To find a crystal among 10 crystals that contain palladium with a density of states near the Fermi level of 0.209 states/eV per atom, within 0.040 states/eV per atom, the candidates were calculated one by one with PBE, using VASP 6.6.1. The table below lists the volume per atom of the candidates, as obtained in earlier calculations.

```
candidate    structure  volume per atom (Å³)
InNiPdSn          P3m1                20.771
LiAl2Pd        Heusler                14.216
CuPd         CsCl type                13.700
Fe2PdPt           P4mm                13.890
FeNi3Pd3Pt       P-4m2                13.455
BaPd2P2         P4/mmm                21.047
Fe5Co2Ni2Pd     P4/mmm                11.997
PdIrSi2         Pmc2_1                14.792
Fe7Pd             Cmmm                12.161
CoNi3PdPt3        Pmm2                13.423
```

Among crystals that contain palladium, earlier results had shown that a larger volume per atom was mostly accompanied by a lower density of states near the Fermi level. I used this to choose the next candidate. Starting with CuPd, the density of states near the Fermi level was found to be 0.664 states/eV per atom. To bring the value down, the search moved to a larger volume per atom: LiAl2Pd, with 14.216 Å³, gave 0.226 states/eV per atom. The search therefore ended with this crystal, which came within the tolerance of the target.